At which biaxial strain in the (0001) plane does the band gap of Ge2As2Te5 (P-3m1) come to 0.240 eV, within 0.010 eV? This is determined here by calculations with rVV10, carried out in the unnamed code. Only the settings -1.2, 0, +1.2 and +2.4 % were available for the runs.

Starting from 0 %, the first result is 0.320 eV. As the result is too high and the direction of change is not yet known, we try −1.2 % next and obtain 0.402 eV. According to a straight line through the previous two runs, the target lies at about +1.2 %. At +1.2 %, the setting closest to this, the calculation gives 0.236 eV. That value is close enough to the target of 0.240 eV, and no further runs are needed.

The following table gathers every run from the preceding description, in chronological order.

| strain (%) | band gap (eV) |
|---|---|
| 0 | 0.320 |
| −1.2 | 0.402 |
| 1.2 | 0.236 |